We want a crystal with a band gap of 2.4 eV, within 0.2 eV, from a list of 10 crystals of space group Pmm2. Method: PBEsol, program: SIESTA 5.4.2, one candidate per run. The crystal structures were relaxed beforehand with LDA.

We already have the mean atomic mass for all candidates, listed here:

```
candidate,mean atomic mass (u)
ZrHfSiGe,93
ZrHf3O8,63
Zr3GeO8,40
Zr3HfO8,48
ZrVSiGe,61
Zr3SiO8,36
ZrNbSiGe,71
ZrHf2NbO8,56
ZrHf2SiO8,50
Zr3TiO8,37
```

Earlier results for crystals of space group Pmm2 show that those with a higher mean atomic mass mostly have a smaller band gap, which helps pick the next candidate.

Starting with ZrVSiGe: 0.0 eV. Too low, so we chose Zr3SiO8, with a lower mean atomic mass of 36 u. It gives 2.9 eV. A straight line through the last two results puts the target at a mean atomic mass of about 40 u. Of those left, Zr3GeO8 (40 u) is closest, and it gives 2.1 eV. Going by a linear estimate, the target sits at a mean atomic mass of about 38 u. We ran Zr3TiO8 (37 u), the closest left, and got 2.7 eV. After four runs, the search ends without a suitable crystal. By the guiding rule and what we've computed, its mean atomic mass should lie between 37 u and 40 u. No untried candidate does. The best we got was 2.1 eV, for Zr3GeO8.